Which pressure brings the mean nearest-neighbour distance of LiZnAuSn (F-43m) to 2.7650 Å within 0.0030 Å? r2SCAN+SOC runs in the unnamed plane-wave code decide it. The settings are limited to 0, 1.5, 3, 4.5 and 6 GPa.

At 0 GPa the result is 2.8241 Å.

Value too high. Because pressure usually brings the atoms closer together, the search moves to 3 GPa. Result: 2.7912 Å.

The last two points, joined by a straight line, give about 5.4 GPa. Closest available is 6 GPa, giving 2.7635 Å.

This is within tolerance, and the search ends after three runs.